**Tuning the lattice parameter a of MoSnS4 (Imma) by pressure**

The aim is to find the pressure at which MoSnS4 (Imma) has a lattice parameter a of 6.5090 Å, within 0.0020 Å. Method: PBEsol in VASP. Calculations can be done at 0, 0.5, 1 and 1.5 GPa and at no other setting.

The search starts at 0 GPa, with a result of 6.5454 Å. The value so far is too high. Since pressure usually shortens the lattice parameters, the next setting is 0.5 GPa. It gives 6.5339 Å. A straight line through the last two runs reaches the target at about 1.58 GPa. The nearest available setting is 1.5 GPa, which gives 6.5085 Å. This is within the tolerance of the target, so the search ends.